The task is to find the pressure at which RbGaCuAs2 (P-4m2) has a lattice parameter a of 3.755 Å. A result within 0.010 Å counts. We use LDA in Quantum ESPRESSO 7.5. Our choice is limited to 0, 2, 4, 6 and 8 GPa. Any other setting is outside what we can compute.

First try: 0 GPa. This gives 3.857 Å. Physics tells us that pressure usually shortens the lattice parameters. The value is too high, so we step to 4 GPa. The result is 3.748 Å. The result lies within the tolerance. The search is over after two runs.